**Finding the biaxial strain in the (001) plane at which Ba2NbFeO6 (Amm2) reaches a set density**

Task: set the biaxial strain in the (001) plane so that the density of Ba2NbFeO6 (Amm2) is 6.22 g/cm³, within 0.01 g/cm³. Method: PBE. Program: VASP. The choice of setting is limited to -1.6, -0.8, 0, +0.8 and +1.6 %.

The search starts at 0 %. The result is 6.29 g/cm³. The value so far is too high. Since stretching a crystal usually lowers its density, the next setting is +1.6 %. It gives 6.15 g/cm³. From the last two runs, a straight line puts the target at about +0.80 %. At +0.8 %, the closest setting, the run gives 6.22 g/cm³. This is within the tolerance. The search ends.